This search concerned the biaxial strain in the (001) plane needed for W (bcc) to reach a Fermi velocity of 8.62 ×10⁵ m/s, within 0.02 ×10⁵ m/s. The Fermi velocity was calculated with AM05, using VASP. Runs were possible at -3, -1.5, 0, +1.5 and +3 % and at no intermediate or further settings.

Starting at +1.5 %, the first result was 8.19 ×10⁵ m/s. Too low a value had been obtained, and with only one run the direction was unclear. At +3 %, the second run gave 7.91 ×10⁵ m/s. Drawing a straight line through the last two results placed the target near -0.8 %. The closest setting available was -1.5 %, and it gave 8.58 ×10⁵ m/s. The last step had gone the right way but not far enough, so the next run was made further on, at -3 %. It gave 8.68 ×10⁵ m/s. The target of 8.62 ×10⁵ m/s lay between the results for -3 % and -1.5 %, which were neighbouring settings, but neither result was within the tolerance. The closer of the two was -1.5 %, with 8.58 ×10⁵ m/s. A straight line between the two results reached the target at about -2.1 %.